Which of these 12 crystals of three elements has a band gap of 7.02 eV, within 0.20 eV? We'll check them one by one, using evGW@r2SCAN in VASP. Before these runs, the structures had already been relaxed, using HSE06. First, the mean atomic mass. We already have it for all of them:

| candidate | mean atomic mass (u) |
|---|---|
| GaCuTe2 (I-42d) | 97 |
| Mg4TeS3 (Cm) | 40 |
| Li3NbO4 (I-43m) | 22 |
| KTlO (C2/m) | 86 |
| CsPbI3 (Cmcm) | 144 |
| Si3Sn3N8 (C2) | 39 |
| ScInO3 (Pmn2_1) | 42 |
| Si3Ge3N8 (C2) | 30 |
| MgSiO3 (Cmcm) | 20 |
| Al3GaP4 (Amm2) | 34 |
| KNbO3 (cubic perovskite) | 36 |
| Ga4SbAs3 (Pm) | 78 |

For crystals of three elements, a higher mean atomic mass mostly goes with a smaller band gap. That is what earlier results show. So it guides our choice. For Al3GaP4, the band gap is 2.53 eV. That's our starting point. Below target. Next is MgSiO3, whose mean atomic mass is lower, at 20 u. We get 8.68 eV. A linear estimate from the last two results says: mean atomic mass near 24 u. The nearest candidate left is Li3NbO4, with 22 u. Result: 7.00 eV. Target met. Li3NbO4 gives 7.00 eV, after three runs in total.